At which biaxial strain in the (100) plane does the volume per atom of Ti2AlGa (Cmmm) come to 15.362 Å³, within 0.030 Å³? Calculations with PBEsol, carried out in GPAW, are used to answer this. The settings for which runs can be made are limited to -1.5, -0.75, 0, +0.75 and +1.5 %. Values between or beyond these cannot be calculated.

The first run, at 0 %, gives 15.494 Å³.

The current value is too high. It is known that stretching a crystal usually gives it more volume, so the search continues with -1.5 %, which yields 15.214 Å³.

Taking the last two runs and assuming a straight line, the target is expected near -0.71 %. The nearest possible setting is -0.75 %, and it gives 15.349 Å³.

This lies within the tolerance of the target value, and no further runs are needed.